At which strain along [0001] under uniaxial stress does the volume per atom of AlCuAg (P3m1) reach 14.674 Å³, within 0.010 Å³? Calculations with PBEsol in GPAW answer this. Only the settings -2.4, -1.2, 0, +1.2 and +2.4 % are available for the runs, so the answer has to be one of these.

Starting at +2.4 %, we obtain 14.764 Å³. It is known that stretching a crystal usually gives it more volume. Since the value so far is too high, this points the search toward 0 %, and that setting gives 14.606 Å³. The linear estimate from the last two runs is about +1.0 %. The closest setting we can use is +1.2 %, and there the result is 14.680 Å³. No more runs are needed, since this result is within the tolerance of the target.